The question here is at which share of Cl replaced by I the lattice parameter b of BiSCl (Pnma) reaches 4.0703 Å, within 0.0100 Å. We answer it with SevenNet-0+D3(BJ) calculations in SevenNet 0.13.0. We can run the calculation at 0, 25, 50, 75 and 100 %, and at no other setting.

The search begins at 25 %, with a result of 4.0407 Å. The value is below the target. With only one point we cannot tell the direction, so we try 50 % next and get 4.0931 Å. The search ends without a match. The target of 4.0703 Å falls between the results for 25 % and 50 %, which are neighbours among the available settings, yet both miss it by more than the tolerance. Of the two, 50 % comes closest at 4.0931 Å. Interpolating linearly, the target would be reached at about 39 %.